Picking a crystal by its minimum direct gap among crystals that contain tellurium

The task: find, among 13 crystals that contain tellurium, a crystal whose minimum direct gap is 1.850 eV within 0.060 eV. We run HSEsol in the unnamed code, one candidate at a time. Before these calculations, the structures had been relaxed with PBE+D3(BJ).

This table gives the known mean atomic mass for every candidate.

```
candidate           mean atomic mass (u)
Sb2Te2S (R3m)                     106.16
W2TeS3 (P3m1)                      98.58
WTeS (P6_3mc)                     114.50
WTeS (R3m)                        114.50
Ga8Te2Se3S3 (P3m1)                 71.63
In8Te2Se3S3 (P3m1)                 94.18
BiSbTe2Se (R3m)                   132.98
Ga3Tl3TeSe5 (Cm)                  112.06
MoTeS (P6_3mc)                     85.20
InTe (R3m)                        121.21
Al8Te2Se3S3 (P3m1)                 50.26
CrTeO6 (Pm)                        34.45
MoTeS (R3m)                        85.20
```

In earlier results for crystals that contain tellurium, the minimum direct gap was mostly smaller where the mean atomic mass was higher. This tells us which candidate to try next. We start with InTe: 0.751 eV. Too low, which points to a lower mean atomic mass. MoTeS (P6_3mc), at 85.20 u, gives 1.832 eV. That matches the target 1.850 eV within the tolerance, so this is the crystal we wanted.